### TaNbAs2P2 (Cm) and its density: a scan of strain along [001] under uniaxial stress

This entry records a search for the strain along [001] under uniaxial stress that brings the density of TaNbAs2P2 (Cm) to 7.96 g/cm³, with a tolerance of 0.01 g/cm³. Each run uses PBEsol in GPAW. Results can only be obtained for 0, +1, +2 and +3 %.

Starting at 0 %, the result is 8.07 g/cm³. At this stage the result is too high. It is known that stretching a crystal usually lowers its density, so the search moved to +1 %, which gave 8.03 g/cm³. On a linear estimate from the two latest runs, the target lies near +2.7 %. The nearest setting is +3 %, giving 7.96 g/cm³. The result is within the tolerance, and no further runs are needed.

All runs described above are listed below in the order in which they were carried out.

| strain (%) | density (g/cm³) |
|---|---|
| 0 | 8.07 |
| 1 | 8.03 |
| 3 | 7.96 |